This entry records a search for the share of Ti replaced by Sc that brings the entropy at 298 K of Ti (hcp) to 34.0 J/(K·mol of atoms), with a tolerance of 0.1 J/(K·mol of atoms). Each run uses PBEsol in VASP. Results can only be obtained for 0, 50, 87.5 and 100 %.

Starting at 87.5 %, the result is 33.6 J/(K·mol of atoms). This lies below the target. To establish the direction, a second run is carried out at 100 %, which gives 34.0 J/(K·mol of atoms). As this is within the tolerance around the target, the search ends.